**Finding the biaxial strain in the (110) plane that gives CuPN2 (I-42d) a target density**

The goal is a density of 5.516 g/cm³, within 0.008 g/cm³, for CuPN2 (I-42d), and the setting we vary is the biaxial strain in the (110) plane. All runs use PET-OMat-S+D3(BJ) in UPET. The settings open to us are -2.4, -1.6, -0.8 and 0 %, and no runs are possible in between.

At 0 %, the first calculation yields 5.357 g/cm³.

Our current value is too low. Physics points the way here: stretching a crystal usually lowers its density. Following that, we moved to -0.8 % and obtained 5.412 g/cm³.

A linear estimate based on the last two runs suggests about -2.31 %, so the next run is at -2.4 %, which comes out at 5.514 g/cm³.

This lies within the tolerance of the target, so the search ends here, after three runs.